# Finding the pressure at which AuSbSeS (R3m) reaches a target volume per atom

For AuSbSeS (R3m), the aim is to find the pressure at which the volume per atom comes to 28.1 Å³, within 0.1 Å³, using PBEsol calculations in VASP. Within this work, runs are possible at 0, 1, 2, 3 and 4 GPa and at no other settings.

First, 2 GPa is tried, giving 26.6 Å³.

It is known that pressure lowers the volume per atom. With the present value too low, the next run therefore uses 1 GPa, which yields 27.3 Å³.

The last two runs, joined by a straight line, place the target at about -0.1 GPa. At 0 GPa, the nearest setting to that, the result is 28.1 Å³.

The tolerance is satisfied at this point, which concludes the search.

In the table below, the runs described above appear in the order in which they were carried out.

```
pressure (GPa)  volume per atom (Å³)
2                               26.6
1                               27.3
0                               28.1
```